Finding the biaxial strain in the (001) plane that gives SnS (rock salt) a chosen volume per atom

For SnS (rock salt) we are looking for the biaxial strain in the (001) plane that gives a volume per atom of 24.477 Å³, with a tolerance of 0.070 Å³. The calculations use PBE in VASP. Keep in mind that runs are possible only at -1, 0, +1 and +2 %, and at no other setting.

A first run at 0 % gives 24.939 Å³.

The value so far is too high. We know that stretching a crystal usually gives it more volume, so the next setting should be on the side this points to. That is −1 %, and it gives 24.503 Å³. This result is close enough to the target of 24.477 Å³, which ends the search.